Task: among 13 crystals of space group R-3m that contain selenium, find one whose density is 8.1 g/cm³, within 0.1 g/cm³. Candidates are computed one after another. We use r2SCAN in VASP.

We already know the mean atomic mass of every candidate. The table lists these values.

| candidate | mean atomic mass (u) |
|---|---|
| MgZnSe2 | 61.9 |
| Cd4SnSe5 | 96.3 |
| Bi4Se3 | 153.3 |
| Mg4SnSe3S2 | 51.7 |
| NaCrSe2 | 58.2 |
| Bi2Se3 | 131.0 |
| Sn3Pb4Se7 | 124.1 |
| Sn2SeO3 | 60.7 |
| Mo4Se3 | 88.7 |
| TlSbSe2 | 121.0 |
| Rb2ZnSeSO6 | 40.3 |
| NaTlSe2 | 96.3 |
| AgAsSe2 | 85.2 |

Earlier results for crystals of space group R-3m that contain selenium show a pattern. Those with a higher mean atomic mass mostly have a higher density. This guides the choice.

The search begins with Rb2ZnSeSO6. It gives 4.4 g/cm³. The value falls short of the target. We pick a higher mean atomic mass. Bi2Se3 has 131.0 u and yields 7.9 g/cm³. Too low. The next candidate needs a higher mean atomic mass. We take Bi4Se3, at 153.3 u. The result is 8.0 g/cm³. The result meets 8.1 g/cm³. So this crystal is the answer.